Which of 13 crystals that contain gold has a band gap of 3.93 eV, within 0.10 eV? The band gap is calculated for one candidate at a time, with HSE03 in VASP. Before these calculations, the structures had been relaxed with PBE.

The mean atomic mass is known for all candidates. It is listed below.

| candidate | structure | mean atomic mass (u) |
|---|---|---|
| KLi2AuO2 | I4mm | 47.0 |
| LiTa2AuO6 | R3 | 66.2 |
| KLi2AuO2 | P1 | 47.0 |
| LaAuO2 | R-3m | 92.0 |
| Au4SeS | Amm2 | 149.8 |
| ScAuGe | half-Heusler | 104.9 |
| YMgAuPb | F-43m | 129.3 |
| InAuSb2 | P3m1 | 138.8 |
| NaAu2Br2Cl | P3m1 | 102.0 |
| ScAuSn | half-Heusler | 120.2 |
| Rb3AuO2 | R-3c | 80.9 |
| Na2InAuP2 | P-4m2 | 70.0 |
| KAuBr2 | P-3m1 | 99.0 |

We choose candidates using a trend in earlier results for crystals that contain gold. In these, the band gap is mostly smaller when the mean atomic mass is higher.

First, ScAuSn is calculated. The result is 0.18 eV. The result is below the target. The next choice is KLi2AuO2 (I4mm), with a lower mean atomic mass of 47.0 u. It gives 3.96 eV. This matches the target of 3.93 eV. The search stops with this crystal.